# Solving for the biaxial strain in the (001) plane at which SrBiO3 (P2_1/c) reaches a target band gap

We seek the biaxial strain in the (001) plane at which SrBiO3 (P2_1/c) has a band gap of 0.31 eV, within 0.01 eV. The calculations use PBEsol in VASP. Only the following settings can be computed: 0, +1.5, +3 and +4.5 %.

The first run is at 0 %. It gives 0.38 eV. An extreme setting was tried first. The value there is too high. Only one direction is left open. Setting +1.5 % is run next. It yields 0.34 eV. The linear estimate from the last two runs is about +2.6 %. We run the nearest setting, +3 %. The result is 0.31 eV. The result is close enough to 0.31 eV. No further run is needed.